For 8 crystals of space group Pm-3m that contain chlorine I look for a volume per atom of 30.14 Å³, allowing 0.60 Å³. The volume per atom is calculated in CP2K with PBEsol, one candidate after another.

Each candidate's mean atomic mass is given below. These values are known before the search starts.

\begin{tabular}{lr}
\hline
candidate & mean atomic mass (u) \\
\hline
RbAg3Cl4 & 69 \\
K4ICl3 & 49 \\
Na3ClO & 24 \\
K4I3Cl & 72 \\
Mg3PCl3 & 30 \\
Rb3AgCl4 & 63 \\
Ca3PCl3 & 37 \\
Sr3PCl3 & 57 \\
\hline
\end{tabular}

The choice is guided by a trend seen earlier for crystals of space group Pm-3m that contain chlorine. Where the mean atomic mass is higher, the volume per atom is mostly larger as well.

1. Mg3PCl3 comes first and gives 20.07 Å³.
2. Since the result lies below the target, I choose a candidate with a higher mean atomic mass. It is Sr3PCl3 (57 u), and the result is 30.48 Å³.

With this result the crystal matches the target, and I stop.